# Finding a crystal among films that contain sodium that has the wanted surface energy

Question: which of 14 films that contain sodium reaches a surface energy of 0.829 J/m², to within 0.030 J/m²? Candidates are run one after another with PBEsol in the unnamed code. The mean nearest-neighbour distance of every candidate is already known from earlier calculations:

| candidate | crystal structure | film | mean nearest-neighbour distance (Å) |
|---|---|---|---|
| NaAlO2(11-20) | R-3m | 4.3 Å | 1.9472 |
| NaBiO3(11-20) | R-3 | 8.4 Å | 2.1164 |
| NaLiGa8(010) | C2/m | 6.3 Å | 2.6365 |
| NaLiCl2(11-20) | R-3m | 5.6 Å | 2.5228 |
| Na3Bi(110) | Fm-3m | 13.4 Å | 3.2022 |
| KNa2AsO4(100) | I-42m | 14.3 Å | 1.9683 |
| NaPb3(111) | Cu3Au type | 8.4 Å | 3.3681 |
| Na2In3AgS6(010) | C2/m | 17.0 Å | 2.5683 |
| KNa2Cl3(010) | Immm | 11.8 Å | 2.8426 |
| Na2Be2O3(001) | P2_1/c | 12.3 Å | 1.7836 |
| NaBiS2(11-20) | R-3m | 6.1 Å | 2.7572 |
| Na2PbO2(010) | P2_12_12_1 | 6.8 Å | 2.1779 |
| NaAuSe(11-20) | P6_3/mmc | 8.8 Å | 2.5946 |
| Na2PS3(110) | C2/m | 11.1 Å | 2.2847 |

The choice is guided by earlier results for films that contain sodium, where the surface energy is mostly lower when the mean nearest-neighbour distance is larger.

We start with KNa2AsO4(100), which gives 0.519 J/m². Since that is too low, we pick Na2Be2O3(001), whose mean nearest-neighbour distance is smaller at 1.7836 Å. Its result is 0.846 J/m². That fits, so the search stops with this crystal.